Band gap of GaHgCl4 (P-1) as a function of strain along [100] under uniaxial stress

The aim is to find the strain along [100] under uniaxial stress at which the band gap of GaHgCl4 (P-1) reaches 5.025 eV, within 0.006 eV. Calculations with DD-PBE0 in VASP 6.6.1 are used to answer this. Before these calculations, all structures had been relaxed using HSE06+D3. Runs can be carried out at -2.4, -1.2, 0, +1.2 and +2.4 %, and at no other settings.

For the first run, at 0 %, the value obtained is 5.055 eV. Because the value exceeds the target and one run gives no direction, the next calculation is made at +2.4 %, with the result 5.104 eV. A straight line through the last two runs reaches the target at about -1.5 %. The nearest available setting is -1.2 %, which gives 5.026 eV. At -1.2 %, the result of 5.026 eV lies within the tolerance, so the search is complete after three runs.